Adjusting the biaxial strain in the (100) plane to bring Ge2N2O (Cmc2_1) to a target band gap

At what biaxial strain in the (100) plane does the band gap of Ge2N2O (Cmc2_1) reach 2.68 eV, within 0.01 eV? To be settled by revPBE calculations in GPAW 26.7.0. These calculations use geometries relaxed earlier with PBE. The available settings are -1, 0, +1 and +2 %. No runs are possible between or beyond them.

Run 1, at +1 %, gives 2.60 eV. Since the value is too low and one run cannot show the trend, a run at +2 % follows. It gives 2.48 eV. The last two runs, joined by a straight line, meet the target at roughly +0.3 %. Using 0 %, the nearest available, gives 2.68 eV. Inside the tolerance, so search finished. Total: three runs.